Among 13 crystals of space group I-42d, which one reaches a band gap of 0.851 eV, within 0.100 eV? We calculate the band gap with PBEsol in FLEUR, candidate by candidate. The geometries come from an earlier relaxation with r2SCAN.

The mean atomic mass is available for all candidates:

| candidate | mean atomic mass (u) |
|---|---|
| InAlSb2 | 96.3 |
| ZnGeP2 | 50.0 |
| BeSnP2 | 47.4 |
| CdSnSb2 | 118.7 |
| LiAlS2 | 24.5 |
| TlAgS2 | 94.1 |
| HfGe2N4 | 54.3 |
| ZnBeS2 | 34.6 |
| Be2TeSe | 56.1 |
| InAgSe2 | 95.2 |
| MgZnS2 | 38.5 |
| ZnSnP2 | 61.5 |
| ZnSnSb2 | 106.9 |

For crystals of space group I-42d, mean atomic mass and band gap tend to move in opposite directions. A higher mean atomic mass mostly means a smaller band gap. This trend steers the search. First candidate: LiAlS2, with a band gap of 3.432 eV. The last result is too high. So the next candidate has a higher mean atomic mass: TlAgS2, at 94.1 u. It gives 0.000 eV. Too low. The next choice is Be2TeSe, whose mean atomic mass is lower, at 56.1 u. Its result is 2.105 eV. We are above the target. We pick a crystal with a higher mean atomic mass. That is ZnSnP2, with 61.5 u, and it gives 0.759 eV. That crystal meets the target of 0.851 eV. The search ends after four runs.